**Which biaxial strain in the (001) plane brings the band gap of SiSn (C2/c) to a set value?**

Which biaxial strain in the (001) plane gives SiSn (C2/c) a band gap of 0.278 eV, to within 0.006 eV? Runs with revPBE in GPAW settle the question. The crystal structures were relaxed with PBE before these calculations. Only the settings -1, -0.5, 0, +0.5 and +1 % are available for runs.

At +1 %, the first calculation yields 0.172 eV. The first value is too low, and the setting behind it already lies at the edge of the range. The remaining candidates all lie on one side, and +0.5 % comes next. It yields 0.212 eV. Drawing a straight line through the last two results puts the target near -0.33 %. The run at -0.5 %, the nearest setting, gives 0.277 eV. That meets the target within the tolerance. The search ends here, after three runs.